### Which of the crystals of space group P6_3/mmc has the desired mean nearest-neighbour distance?

We search among 12 crystals of space group P6_3/mmc for one whose mean nearest-neighbour distance equals 2.5482 Å to within 0.0300 Å. Each candidate is calculated in turn, using SevenNet-0+D3(BJ) in SevenNet.

The mean atomic mass is already known for every candidate, and the table below lists it.

```
candidate  mean atomic mass (u)
NaBeSb                       51
AlInO3                       38
MoS2                         53
GaS                          51
WS2                          83
InCuO2                       53
MoSe2                        85
BiF3                         66
InTe                        121
InSe                         97
LiTaO2                       55
KTaO2                        63
```

Since earlier results for crystals of space group P6_3/mmc show that a higher mean atomic mass mostly goes with a larger mean nearest-neighbour distance, the mean atomic mass of each candidate serves as a guide in choosing which one to try.

For the first candidate, BiF3, the mean nearest-neighbour distance is found to be 2.3435 Å. Because the last value is too low, the next candidate should have a higher mean atomic mass. WS2, at 83 u, is chosen and yields 2.4099 Å. A linear estimate from the last two results places the target at a mean atomic mass of roughly 118 u. Among those left, InTe, with 121 u, is nearest, and its result is 2.8272 Å. From the last two points, a straight line reaches the target at a mean atomic mass of about 96 u. We therefore calculate InSe, whose mean atomic mass of 97 u is closest, and obtain 2.6641 Å. A straight line through the last two results puts the target at a mean atomic mass of about 80 u. Of the candidates left, MoSe2 comes nearest, at 85 u, and it gives 2.5327 Å. With that, the search is over, since this crystal matches the target within the tolerance after five runs.